Thickness of a film with (11-20) faces required for a specified ionisation energy in KBrO3 (R3m)

This memo records a search for the thickness of a film with (11-20) faces at which KBrO3 (R3m) has an ionisation energy of 6.630 eV, within 0.009 eV, using r2SCAN in the unnamed plane-wave code. The set of permitted settings is 8.9, 11.8, 14.8 and 17.8 Å. Runs outside this set are not possible.

Starting at 14.8 Å, the calculation gives 6.694 eV. With the value too high and no direction yet known, the next setting is 17.8 Å. Result: 6.636 eV. This satisfies the tolerance, so no further runs are needed. Total: two runs.